**Locating the pressure at which Al3B5N8 (P3m1) attains a required lattice parameter a**

The aim here is to find the pressure for which Al3B5N8 (P3m1) has a lattice parameter a of 2.6192 Å, to within 0.0007 Å. Calculations were carried out with VASP 6.6.1 at the PBE+D3(BJ) level. Runs are available at 0, 1, 2 and 3 GPa and at no other settings.

A calculation at 0 GPa gives a value of 2.6250 Å. The current value is too high. As pressure usually shortens the lattice parameters, the appropriate next setting is 1 GPa, and this yields 2.6214 Å. A straight line through the last two runs reaches the target at about 1.6 GPa. The nearest available setting is 2 GPa, which gives 2.6179 Å. Settings 1 GPa and 2 GPa are adjacent among those available, and the target of 2.6192 Å lies between their results, yet neither result falls within the tolerance. The closer of the two is 2 GPa, with 2.6179 Å. A linear interpolation between the two results reaches the target at about 1.6 GPa.